Crystals that contain lanthanum: selection by formation energy

Which of 13 crystals that contain lanthanum has a formation energy of -3.32 eV/atom, within 0.10 eV/atom? The formation energy is calculated for one candidate at a time with PBEsol in the unnamed plane-wave code.

The following table gives, for each candidate, the volume per atom as found in earlier calculations.

```
candidate,volume per atom (Å³)
Ca3La3CdPb (R-3m),31.3
LaAlO3 (R-3c),10.8
La2Al3Sn (Pmm2),25.2
LaNbPb2S2O4 (Pmm2),20.7
La3Sn7 (Cmmm),27.4
LaNbS4 (C2/c),22.6
LaFe2As2 (I4/mmm),16.7
La2AlFeO6 (P4/mmm),10.8
La2Zn17 (R-3m),15.9
La2YH6F3 (R-3m),15.9
La3SnO (Pm-3m),24.9
LaInCu2 (Heusler),19.4
SrLaZr2O6 (I-42m),13.7
```

In earlier results for crystals that contain lanthanum, those with a larger volume per atom have mostly shown a higher formation energy. The search makes use of this.

Starting with La3Sn7, one obtains -0.71 eV/atom. The result exceeds the target. The next candidate is therefore SrLaZr2O6, whose volume per atom is smaller at 13.7 Å³, and it yields -3.30 eV/atom. With the target of -3.32 eV/atom met within the tolerance, the search ends here, after two runs, with this crystal.